At which strain along [001] under uniaxial stress does the uniaxial stress of Sc2GaIn3N6 (P4mm) come to -5.34 GPa, within 0.40 GPa? Calculations with PBE in VASP answer this. Runs are possible at -2.4, -1.2, +1.2 and +2.4 % and at no other setting.

The first run, at +1.2 %, gives 2.07 GPa. With the result too high, the choice of the next setting follows from the fact that more stretching needs more tensile stress. Running -1.2 % gives -2.44 GPa. Drawing a straight line through the last two results gives about -2.7 % for the target. The closest setting that can be run is -2.4 %. It gives -5.18 GPa. That result is close enough to -5.34 GPa, and the search stops.